Which biaxial strain in the (0001) plane gives La2VMoN4 (P-6m2) a volume per atom of 12.68 Å³, within 0.02 Å³? To find out, we calculate the volume per atom with PBE in VASP 6.6.1 at several settings. Only the settings 0, +1, +2 and +3 % are open to calculation, and no values in between can be tried.

We begin at 0 % and obtain 12.53 Å³. So far the value is too low. Physics gives a clear hint here: stretching a crystal usually gives it more volume. Following that hint, we move to +1 % and obtain 12.68 Å³. This meets the tolerance, and no further runs are needed.